We determine the strain along [0001] under uniaxial stress at which the density of Si8Ge3Sn (P3m1) reaches 3.457 g/cm³ within 0.005 g/cm³, using PBE calculations in VASP 6.6.1. Calculations are available only at the following settings: -2, -1, 0, +1 and +2 %.

At 0 %, the initial calculation yields 3.478 g/cm³. It is known that stretching a crystal usually lowers its density. As the value so far is too high, the search moves to +1 %, which gives 3.455 g/cm³. With this result inside the tolerance, the search concludes after two runs.